Searching over the pressure for a target volume per atom in Si5SnC6 (P3m1)

Our question concerns Si5SnC6 (P3m1): for which pressure is its volume per atom equal to 10.799 Å³, within a tolerance of 0.040 Å³? We answer it by calculation, using UPET with PET-MAD-S 1.6. Only the settings 0, 5, 10 and 15 GPa are available for the calculations.

A first calculation is made at 15 GPa. The result is 10.550 Å³. Our result is too low, and we use what is known to decide the next step. As pressure lowers the volume per atom, the appropriate setting is 10 GPa. With it we obtain 10.774 Å³. This lies within the tolerance, and we stop the search at this point.